**Finding the strain along [100] under uniaxial stress that gives Sc3InN4 (P2_1/m) the wanted band gap**

At which strain along [100] under uniaxial stress does the band gap of Sc3InN4 (P2_1/m) come to 1.18 eV, within 0.01 eV? Calculations with SCAN in VASP answer this. The crystal structures were relaxed beforehand with r2SCAN, a different method from the one used for these values. You may choose from -1.5, -0.75, 0, +0.75 and +1.5 %, and no other settings are possible.

The search begins at 0 %, which gives 1.22 eV.
This is too high, and a single run does not show which way to go, so a second run is made at −0.75 %. It gives 1.18 eV.
Since this is within the tolerance, no further runs are needed. In total the search took two runs.